# Finding the biaxial strain in the (0001) plane that gives Cd4TeSe2S (P3m1) a chosen in-plane stress

This section describes a search for the biaxial strain in the (0001) plane that brings the in-plane stress of Cd4TeSe2S (P3m1) to 0.7 GPa, within a tolerance of 0.1 GPa. All runs used PBE in GPAW. Runs could be performed only at -1, -0.5, +0.5 and +1 %.

At −0.5 %, the first calculation yields −0.4 GPa.
Our value is too low. We know that more stretching needs more tensile stress, so the next setting to try is +0.5 %, and it yields 0.4 GPa.
Fitting a straight line to the last two points gives an estimate of about +0.87 %. The next run is at the nearest available setting, +1 %, and gives 0.7 GPa.
The result falls within the tolerance, which completes the search after three runs.